In this exercise, the biaxial strain in the (10-10) plane is varied until the density of Cu5AuSn6 (P-3m1) lies within 0.020 g/cm³ of 8.441 g/cm³. The density is calculated with PET-OMat-S in UPET 0.3.1. Keep in mind that calculations are possible at -1.5, 0, +1.5 and +3 % only.

The first run, at +1.5 %, gives 8.317 g/cm³. So far the result is too low, and it is known that stretching a crystal usually lowers its density. The search therefore continues with 0 % and obtains 8.444 g/cm³. With this, the result is within the tolerance and we stop after two runs. An interpolated setting for exactly 8.441 g/cm³ would be about +0.04 %.